Search over biaxial strain in the (100) plane for a chosen strain normal to the plane of CoNi2Cu6Pt3 (Pmm2)

Calculations with PET-OMat-S in UPET 0.3.1 are used to find the biaxial strain in the (100) plane at which CoNi2Cu6Pt3 (Pmm2) has a strain normal to the plane of 1.08 %, within 0.20 %. The set of permitted settings is limited to -2.4, -1.2, +1.2 and +2.4 %.

A first calculation at +2.4 % gives −1.71 %. The current value is too low. Since a crystal that is stretched in a plane usually gets thinner across it, the next run uses +1.2 %, which gives −0.93 %. From the last two runs, a linear estimate places the target at about −1.9 %. At −2.4 %, the nearest setting available, the result is 2.61 %. A straight line through the last two runs reaches the target at about −0.8 %. The nearest available setting is −1.2 %, which gives 1.17 %. The result matches the target 1.08 % within the tolerance, so no further runs are needed.